This section searches 11 crystals that contain cadmium for one with an effective electron mass of 0.142 mₑ. A deviation of 0.007 mₑ is allowed. Each candidate is calculated separately with PBE in VASP 6.6.1.

For each candidate, the band gap is already known from earlier work. The table shows these values.

```
candidate    structure  band gap (eV)
Mg4CdSe5           R3m           1.63
Mg3Zn2CdO6          Pm           1.21
MgZnCd2O4           Cm           0.57
Cd6Te5S             Cm           0.43
Mg2Zn3Cd2S7        R3m           1.51
Zn3CdTe3S         Pmm2           0.51
CdZnS2            Ima2           1.34
Mg3Cd5Te8         Amm2           1.15
ZnCd2TeSe2        P3m1           0.48
CdPb2Cl6        I4/mmm           2.04
Mg2ZnCd3Te6       C222           1.17
```

The choice of candidate follows earlier results. For crystals that contain cadmium, the band gap and the effective electron mass mostly rise together.

The search begins with Mg3Cd5Te8. Its effective electron mass is 0.105 mₑ.

The result falls short of the target. The next crystal needs a larger band gap. CdZnS2 fits this with 1.34 eV. Its result is 0.142 mₑ.

The result lies within the tolerance. This crystal is the answer, found after two runs.